Target volume per atom: 24.47 Å³, within 0.50 Å³. Candidates: 11 crystals of space group Fm-3m. Calculated one by one, PBE, VASP. Known mean atomic mass for each candidate:

```
candidate,mean atomic mass (u)
BeTe3,97.95
Mg8O7,20.43
Mn3Sn,70.88
Sn3H,89.28
Cu,63.55
Sc3Pd,60.32
TiBr3,71.89
Mn3Cu,57.09
AuAs3,105.43
CaTi6,46.75
Be6S,12.30
```

We pick using a trend seen before in crystals of space group Fm-3m. Those with a higher mean atomic mass mostly have a larger volume per atom. The trend is not assumed beyond crystals of space group Fm-3m.

Started with Sn3H. Got 23.34 Å³.

Under target, so higher mean atomic mass next. Candidate BeTe3, mean atomic mass 97.95 u. Result: 24.61 Å³.

This is the one. We stop here.